Adjustment of share of Al replaced by Ga to reach the required lattice parameter a of Al2TeSe (R3m)

At which share of Al replaced by Ga does the lattice parameter a of Al2TeSe (R3m) come to 3.917 Å, within 0.002 Å? Calculations with PET-OMat-S+D3(BJ) in UPET 0.3.1 answer this. Only the settings 0, 12.5, 50, 75 and 100 % can be run.

Starting at 0 %, the calculation gives 3.909 Å.

The first run used an end setting of the range and the result was too low. Only settings on one side remain. The next run uses 12.5 %, which gives 3.917 Å. The target of 3.917 Å is met within tolerance, and the search stops here.